### Crystals of four elements: search for a crystal with the required effective hole mass

This record covers a search among 8 crystals of four elements for an effective hole mass of 1.15 mₑ within 0.04 mₑ. The effective hole mass of each candidate was calculated individually, using HSE06 in VASP. All calculations used structures previously relaxed at the PBEsol level.

The band gap of each candidate was already known from earlier calculations and is listed below.

```
candidate	structure	band gap (eV)
Tl2HgSiTe4	I-42m	0.7
Ca2NiPtO6	P-3m1	2.5
In2AgAuS4	P222_1	0.8
ZnCu2SiS4	I-4	3.0
BaSrZr2O6	R3m	4.9
Zn3PbSe2S2	Cmm2	1.5
Zn3CdSe2S2	Cmm2	2.4
Mg2ZnPbTe4	Cm	1.7
```

Earlier results for crystals of four elements showed that those with a larger band gap mostly had a larger effective hole mass. This trend was used to choose the next candidate. The first candidate was Zn3CdSe2S2, with an effective hole mass of 0.38 mₑ. Since the value fell short of the target, ZnCu2SiS4 was chosen for its larger band gap of 3.0 eV. The result was 0.94 mₑ. Too low. The next candidate, BaSrZr2O6, had a larger band gap (4.9 eV) and gave 1.28 mₑ. The search was closed after three runs with no crystal found. The guiding rule and the results placed the required band gap between 3.0 eV and 4.9 eV. No remaining candidate had a band gap in that interval. The nearest value recorded was 1.28 mₑ, for BaSrZr2O6.